For Li2S (antifluorite), we search for the share of S replaced by Te that yields a longitudinal speed of sound of 4.19 km/s, allowing a deviation of 0.20 km/s. Each trial is a calculation with PBEsol in Quantum ESPRESSO. Runs can be made at 0, 25, 75 and 100 %, but not at values in between or beyond these.

We begin at 100 %, where the calculation yields 3.86 km/s. The first run already used a setting at one end of the available range, and its value came out too low. Only settings on one side of it are therefore left to try, so the search moves on to 75 %, which gives 4.29 km/s. The result is close enough to the target value of 4.19 km/s to fall within the tolerance, and the search is complete after two runs. The runs, interpolated, put the setting for exactly 4.19 km/s at approximately 80.8 %.